The aim here is to find the pressure at which CsInO2 (P6_3/mmc) attains a lattice parameter c of 12.967 Å, to within 0.030 Å. The lattice parameter c is computed with MACE-MPA-0+D3(BJ) in MACE 0.3.16. It should be kept in mind that the calculations were restricted to 0, 4, 8 and 16 GPa.

The first run, at 0 GPa, gives 13.331 Å. The current value is too high, and the physics offers a clear guide here: pressure usually shortens the lattice parameters. Following this, the search turns to 4 GPa, where the value is 13.150 Å. A linear estimate from the last two results places the target near 8.0 GPa. We therefore run at 8 GPa, the closest available setting, and obtain 12.983 Å. That result is close enough to the target, so no further runs are needed. In total the search took three runs.